Which of the crystals that contain boron reaches the wanted minimum direct gap

Task: among 8 crystals that contain boron, find one whose minimum direct gap is 0.8 eV, within 0.1 eV. The minimum direct gap comes from PBEsol+D3 calculations in SIESTA, done one at a time. Previous calculations provide the formation energy for all candidates:

```
candidate  structure  formation energy (eV/atom)
MgB2I8         P-3m1                       -0.55
BSbO4         P6_422                       -1.39
MgB2Cl8        P-3m1                       -1.22
Al3BN4         P-43m                       -1.47
MgB2Br8        P-3m1                       -0.90
Al3BAs4        P-43m                       -0.23
SiBPN4            R3                       -1.10
B4Sb3As        I-42m                        0.27
```

In crystals that contain boron, as earlier results show, the minimum direct gap mostly falls as the formation energy rises: a higher formation energy goes with a smaller minimum direct gap. This guides the search. Al3BN4 is calculated first. The result is 3.2 eV. The value lies above the target, so the next candidate needs a higher formation energy. Al3BAs4, with -0.23 eV/atom, gives 1.2 eV. That is too high, so the next candidate has a higher formation energy: B4Sb3As, with 0.27 eV/atom. It gives 0.9 eV. That settles it: this is the crystal that was looked for.